Selecting from crystals of four elements by effective hole mass

We have 12 crystals of four elements and want one with an effective hole mass of 2.01 mₑ, within 0.06 mₑ. The effective hole mass is calculated for one candidate at a time, with optB86b-vdW using VASP 6.6.1. Before these calculations, the structures had been relaxed with another method, PBEsol. The following table shows the band gap of the candidates, as found in earlier calculations.

```json
[
  {"candidate": "KCaLuH6", "structure": "P-6m2", "band gap (eV)": 2.049},
  {"candidate": "K3NaTe2O6", "structure": "P-3", "band gap (eV)": 3.569},
  {"candidate": "Ba2GeSnF12", "structure": "C2/m", "band gap (eV)": 5.356},
  {"candidate": "BaSrZr2O6", "structure": "Amm2", "band gap (eV)": 3.319},
  {"candidate": "AlGa4InN6", "structure": "Cm", "band gap (eV)": 1.451},
  {"candidate": "KLuCdH6", "structure": "P3m1", "band gap (eV)": 0.894},
  {"candidate": "Al4GaInN6", "structure": "Cm", "band gap (eV)": 2.370},
  {"candidate": "Mg2Cd2Te3Se", "structure": "C2", "band gap (eV)": 1.424},
  {"candidate": "La2ScAlO6", "structure": "P4/mmm", "band gap (eV)": 2.967},
  {"candidate": "Al2GaInN4", "structure": "P3m1", "band gap (eV)": 0.953},
  {"candidate": "LaScAl2O6", "structure": "I-42m", "band gap (eV)": 3.116},
  {"candidate": "HfSi2GeO8", "structure": "Pm", "band gap (eV)": 2.013}
]
```

Earlier results for crystals of four elements show that those with a larger band gap mostly have a larger effective hole mass, and this guides the choice of candidates.

Our first choice is La2ScAlO6, and its effective hole mass turns out to be 0.76 mₑ.

That is too low, so the next candidate should have a larger band gap: Ba2GeSnF12, at 5.356 eV. It gives 3.14 mₑ.

Too high. K3NaTe2O6, with a smaller band gap of 3.569 eV, comes next. It yields 1.97 mₑ.

Since the result lies within the tolerance of the target, this is the crystal we were searching for.